The question was which of 12 crystals that contain arsenic had a minimum direct gap of 0.97 eV, within 0.20 eV. The minimum direct gap was calculated for one candidate at a time with HSE06@PBE in GPAW. All crystals were taken in structures that had already been relaxed with r2SCAN.

Below, the already known mean atomic mass is listed for every candidate.

```
candidate	mean atomic mass (u)
YAsO4 (I4_1/amd)	38.0
AlGaSbAs (R3m)	73.3
Al8Sb4As3P (C2)	59.9
Al6GaAs6N (Cm)	49.7
AlAsO4 (P3_121)	27.7
AlGa3InAs4P (Cm)	68.2
Al3InAs2P2 (Pm)	50.9
RbAsF6 (R-3)	34.3
B6As (R-3m)	20.0
Al5InAs5P (Cm)	54.6
AlIn2As2P (Imm2)	72.9
AlInAs2 (I-42d)	72.9
```

For crystals that contain arsenic, earlier results indicated that the minimum direct gap was mostly smaller where the mean atomic mass was higher. This rule guided the search.

The first candidate was B6As, whose minimum direct gap came out as 3.50 eV. A candidate with a higher mean atomic mass was needed because the result was too high. RbAsF6, with 34.3 u, gave 8.18 eV. RbAsF6 went against the expected trend, moving away from the target, which showed that more than the mean atomic mass mattered. To bring the value down, AlGaSbAs was calculated next, its mean atomic mass being 73.3 u and thus higher. The result was 0.99 eV. As this crystal met the target of 0.97 eV, it was taken as the result of the search.